The biaxial strain in the (001) plane at which MgZnF4 (Cmmm) reaches the wanted maximum zone-centre phonon frequency without LO shift

I looked for the biaxial strain in the (001) plane at which MgZnF4 (Cmmm) has a maximum zone-centre phonon frequency without LO shift of 501.5 cm⁻¹, within 2.0 cm⁻¹. The runs used PBE in GPAW. We can only run it at -2, -1, 0, +1 and +2 %.

First I tried 0 %. The result was 488.6 cm⁻¹. The value was too low. With one point I didn't know the direction, so I tried -2 %. That gave 513.2 cm⁻¹. A linear estimate from the last two runs puts the target near -1.0 %. I used -1 %, the closest setting available. The result was 500.2 cm⁻¹. This lies within the tolerance of the target. The search took three runs.

All runs are in the table below, first to last.

```
strain (%)  max. phonon at Γ, no LO shift (cm⁻¹)
0                                          488.6
-2                                         513.2
-1                                         500.2
```